The question considered here is which shear strain ε_xz gives Re (hcp) a shortest interatomic distance of 2.730 Å, to within 0.002 Å. It is answered with PBEsol calculations carried out in the unnamed plane-wave code. The set of settings at which calculations were possible is limited to 0, +0.29, +0.57, +0.86, +1.14, +1.43, +1.71 and +2 %.

The search begins at +1.43 %, where the value obtained is 2.699 Å.

Being too low, the first value calls for a second run, since the appropriate direction cannot be inferred from one result. At +0.86 %, the value is 2.711 Å.

Drawing a straight line through the two most recent results suggests about -0.04 %. The run is therefore made at 0 %, the nearest available setting, and yields 2.730 Å.

This value meets the target of 2.730 Å within the tolerance, so no further runs are required.